Biaxial strain in the (001) plane as a control parameter for the volume per atom of TiRu (CsCl type)

This section determines which biaxial strain in the (001) plane brings the volume per atom of TiRu (CsCl type) to 14.38 Å³ within 0.01 Å³, using PBE+rVV10L in VASP. Calculations are available only at -0.5, 0, +0.5 and +1 %.

The search starts at +0.5 %, where the result is 14.58 Å³.

It is known that stretching a crystal usually gives it more volume. Given a result that is too high, the search continued with 0 %, which gave 14.48 Å³.

From a linear estimate through the last two points, the target lies at about −0.50 %. The next run therefore uses −0.5 % and gives 14.38 Å³.

The result is close enough to 14.38 Å³ to lie within the tolerance, so the search stops here.